# Share of Te replaced by S required for a target mean nearest-neighbour distance of Cd4Te3Se (Amm2)

At which share of Te replaced by S does the mean nearest-neighbour distance of Cd4Te3Se (Amm2) reach 2.5335 Å, within 0.0090 Å? Calculations with PET-OMAD-S in UPET 0.3.1 answer this. The choice of setting is restricted to 0, 33.3, 66.7 and 100 %.

At 33.3 %, the first result is 2.6237 Å. The result exceeds the target, and one run cannot show the way, so a run at 100 % follows. It yields 2.5357 Å. This meets the target within the tolerance, and no further runs are needed.